# Search among crystals of space group P4/mmm for a crystal with a given effective hole mass

The aim is to find, among 12 crystals of space group P4/mmm, a crystal whose effective hole mass is within 0.070 mₑ of 1.495 mₑ. Each candidate is calculated in turn with PBE in VASP 6.6.1.

Earlier calculations give the following values of minimum direct gap for the candidates.

| candidate | minimum direct gap (eV) |
|---|---|
| HfSn2Pb3O9 | 2.2 |
| CsRbSn2Cl6 | 1.0 |
| CsRbSn2I6 | 0.5 |
| LiInBr2 | 1.6 |
| BaCa2Sn3O9 | 1.8 |
| Sr3Zr2SnO9 | 3.1 |
| TaAlSn2O6 | 1.2 |
| NaMg2Ta3O10 | 2.2 |
| Mg2HfSnO6 | 1.1 |
| CsTlIBr | 2.8 |
| Hf3SnO8 | 1.7 |
| CsRbSn2Br6 | 0.7 |

Previous results for crystals of space group P4/mmm link a larger minimum direct gap mostly to a larger effective hole mass, and the choice is based on this.

The first candidate, CsRbSn2I6, gives 0.051 mₑ. This is too low, so a crystal with a larger minimum direct gap follows: HfSn2Pb3O9 (2.2 eV), which gives 1.721 mₑ. A straight line through the last two results puts the target at a minimum direct gap of about 2.0 eV. Of those left, BaCa2Sn3O9 (1.8 eV) comes nearest and gives 1.512 mₑ. It is thus the crystal sought, identified after three runs.